# Cd4Te2SeS (Pm): finding the pressure that gives the wanted band gap

The question here is which pressure gives Cd4Te2SeS (Pm) a band gap of 0.369 eV, within 0.004 eV. I calculated it with PBE in VASP. The only settings available for runs are 0, 0.5, 1, 1.5 and 2 GPa.

First run: 0 GPa, result 0.326 eV. Since the starting setting was already an extreme one and the result was too low, I could only move in one direction. The next run, with 0.5 GPa, gives 0.350 eV. The linear estimate from the last two points is about 0.90 GPa. I ran the closest available setting, 1 GPa, and got 0.371 eV. That is close enough to 0.369 eV, so I ended the search here.